Finding the biaxial strain in the (110) plane at which GaSb (zinc blende) reaches a target bulk modulus

Goal: find the biaxial strain in the (110) plane that gives GaSb (zinc blende) a bulk modulus of 45.0 GPa, to within 0.5 GPa. Method: PBEsol in Quantum ESPRESSO 7.5. Runs are possible only at -1, 0, +1 and +2 %.

The search begins at -1 %, where the value is 55.3 GPa. The first run used the setting at one end of the range, and its value came out too high. Only settings on one side remain, so 0 % is next. It gives 51.8 GPa.

A straight line through the last two runs reaches the target at about +1.9 %. The nearest available setting is +2 %. It gives 45.1 GPa. This is within the tolerance. The search ends after three runs.